## Searching crystals of space group Pa-3 for a wanted minimum direct gap

This search asks which of 15 crystals of space group Pa-3 reaches a minimum direct gap of 1.0 eV, within 0.1 eV. We use PBEsol in VASP and calculate one candidate at a time.

Before starting, it helps to look at the mean nearest-neighbour distance of the candidates, which earlier calculations have already provided.

\begin{tabular}{lr}
\hline
candidate & mean nearest-neighbour distance (Å) \\
\hline
InHO2 & 1.458 \\
MgSe2 & 2.492 \\
PtAs2 & 2.451 \\
RuS2 & 2.242 \\
PdP2 & 2.250 \\
MgS2 & 2.250 \\
BaO2 & 1.881 \\
SnSe2O6 & 1.763 \\
CdSe2 & 2.518 \\
ZnSe2 & 2.460 \\
CdS2 & 2.278 \\
HfV2O7 & 1.733 \\
PtP2 & 2.254 \\
GaP & 2.324 \\
MgH2 & 1.954 \\
\hline
\end{tabular}

To choose among the candidates, we relied on a trend seen in earlier results for crystals of space group Pa-3: a larger mean nearest-neighbour distance mostly goes with a smaller minimum direct gap. The calculation for InHO2, the first candidate, gives 1.7 eV. The result is above the target. Following the rule of thumb, we turn to a larger mean nearest-neighbour distance and try HfV2O7 (1.733 Å), which gives 2.6 eV. The result for HfV2O7 does not fit the rule of thumb, since it lies further from the target than before. More than the mean nearest-neighbour distance must play a part, so we keep searching. Since we are above the target, we look for a larger mean nearest-neighbour distance. For CdS2 it is 2.278 Å, and the result is 1.4 eV. From a linear estimate based on the last two results, a mean nearest-neighbour distance of about 2.460 Å should reach the target. The best match left is ZnSe2, at 2.460 Å, which gives 0.8 eV. The last two results define a straight line, which meets the target at a mean nearest-neighbour distance of about 2.399 Å. Of the remaining candidates, PtAs2 with 2.451 Å is nearest to this, and it gives 1.0 eV. This is the crystal we were looking for, so the search ends here after five runs.